The question here is at which biaxial strain in the (100) plane the minimum direct gap of HfSiO4 (Cmmm) reaches 1.766 eV, within 0.009 eV. We answer it with PBE calculations in FLEUR. Keep in mind that runs are possible only at -2.4, -1.2, 0, +1.2 and +2.4 %, and at no other setting.

A first run at +2.4 % gives 1.951 eV. Starting at the edge of the available settings gave a value above what we want. Nothing lies past that edge, so the search can only continue inward, with +1.2 %. That run gives 1.915 eV. From the last two runs, a linear estimate says about -3.8 %. We go to -2.4 %, as close as we can get, and the result is 1.765 eV. That is within the tolerance of the target, so the search ends here.